The aim is a density of states near the Fermi level of 0.10 states/eV per atom, within 0.02 states/eV per atom, among 10 crystals that contain lutetium. Each candidate gets its own r2SCAN+rVV10 calculation in VASP 6.6.1.

Mean nearest-neighbour distances for each candidate, from earlier calculations:

| candidate | mean nearest-neighbour distance (Å) |
|---|---|
| LuIn2Bi2As (P-6m2) | 2.768 |
| Lu2Pd2Pb (P4/mbm) | 2.851 |
| Lu2Al3Fe (R-3m) | 2.799 |
| Lu2MgGa (Heusler) | 3.070 |
| Lu2MgAl (Heusler) | 3.096 |
| Lu2Pd2Sn (P4/mbm) | 2.813 |
| Lu2MgTa (Heusler) | 3.104 |
| LuAu (CsCl type) | 3.016 |
| LuS (rock salt) | 2.677 |
| LuB6 (Pm-3m) | 1.807 |

Guiding the choice: in earlier results for crystals that contain lutetium, those with a larger mean nearest-neighbour distance mostly had a higher density of states near the Fermi level. First candidate: Lu2Pd2Pb, with a density of states near the Fermi level of 0.50 states/eV per atom. The result lies above the target, so the search moves to a smaller mean nearest-neighbour distance. LuS, at 2.677 Å, gives 0.40 states/eV per atom. Too high. Next is LuB6, which has a smaller mean nearest-neighbour distance (1.807 Å), giving 0.11 states/eV per atom. That matches the target within tolerance, and the search ends with this crystal.